Sr2Zn5Ag5 (P6mm): the biaxial strain in the (0001) plane is sought at which the density equals 6.80 g/cm³ within 0.01 g/cm³. Runs use PET-OMat-S in UPET 0.3.1. Runs are available only at 0, +0.5, +1 and +1.5 %.

The search begins at 0 %, with a result of 6.92 g/cm³. Current result: too high. Because stretching a crystal usually lowers its density, the search moves to +1 %. Result: 6.84 g/cm³. From a straight line through the two latest results, the target is expected near +1.50 %. At +1.5 %, the nearest setting available, the result is 6.80 g/cm³. The result lies within tolerance. Total: three runs.